# Finding a crystal with a given band gap among crystals of space group R3m

Among 11 crystals of space group R3m, which one has a band gap of 2.4 eV, within 0.1 eV? Calculations with LDA in CP2K 2026.2 check one candidate at a time. The structures come from an earlier relaxation with PBE.

For every candidate, the mean atomic mass is already available:

```
candidate,mean atomic mass (u)
Ga3B2SbAs4,65.2
MgSiN2,20.1
SnC4,33.4
Si2GeN4,26.4
CdGeN2,53.3
Al3InAs4,61.9
Al7As5P2,44.7
CaZnIN,61.6
Ga3InSb4,101.4
Sc3AlInN5,34.7
MgZnSe2,61.9
```

Earlier results for crystals of space group R3m show that a higher mean atomic mass mostly goes with a smaller band gap. We use this to choose.

The first candidate is Al3InAs4. Its band gap comes out as 0.6 eV. Too low. Next is Si2GeN4, whose mean atomic mass is lower (26.4 u). The result is 2.4 eV. This crystal fits. The search stops here.